Here we search for the biaxial strain in the (110) plane that gives AlBN2 (P-4m2) a volume per atom of 8.099 Å³, with a tolerance of 0.020 Å³, by running PBEsol calculations in Quantum ESPRESSO. Runs are available at -1, 0, +1 and +2 % and at no other settings.

To begin, we try 0 %. The result is 8.068 Å³. It helps to recall that stretching a crystal usually gives it more volume. With the value too low, this points us toward +2 %, which gives 8.232 Å³. Now the target is bracketed by 0 % and +2 %. A run at +1 %, between the two, gives 8.152 Å³. No setting reaches the target within the tolerance. The target of 8.099 Å³ lies between the results for the neighbouring settings 0 % and +1 %, but neither result is close enough. The closest is 0 %, with 8.068 Å³. A straight line between the two results reaches the target at about +0.4 %.

Below is the full list of runs from the steps above, kept in the order in which they were made.

| strain (%) | volume per atom (Å³) |
|---|---|
| 0 | 8.068 |
| 2 | 8.232 |
| 1 | 8.152 |